The band gap of WO3 (P4/ncc) was calculated with VASP 6.6.1 at the PBE level for several values of the thickness of a film with (100) faces, until a value of 1.4 eV was reached within 0.1 eV. No runs are possible at settings other than 5.3, 8, 10.7 and 13.4 Å.

A first run at 13.4 Å gave 1.0 eV. The first run was performed at an end of the range of settings and fell short of the target. The remaining candidates therefore lay on one side only, and the calculation was repeated with 10.7 Å, giving 1.4 eV. The deviation from the target of 1.4 eV is smaller than the tolerance, and the search was stopped at this point.